# Finding the biaxial strain in the (0001) plane that gives GaAlN2 (P3m1) a chosen minimum direct gap

The aim is to find the biaxial strain in the (0001) plane at which GaAlN2 (P3m1) has a minimum direct gap of 2.62 eV, within 0.01 eV. The runs use PBE+D3(BJ)+SOC in GPAW 26.7.0. The geometries come from an earlier relaxation with PBE. Calculations are available only at 0, +0.75, +1.5 and +2.25 %.

The first run, at 0 %, gives 2.77 eV. A result that is too high at an extreme setting leaves settings on one side only. The search therefore continued with +0.75 %. This run gave 2.72 eV. A linear estimate from the last two runs puts the target near +2.25 %. The closest setting is +2.25 %, which gives 2.48 eV. By a linear estimate, the target lies at about +1.38 %. The run is made at +1.5 %, the nearest possible setting. It yields 2.61 eV. The result lies within the tolerance. No further runs were needed.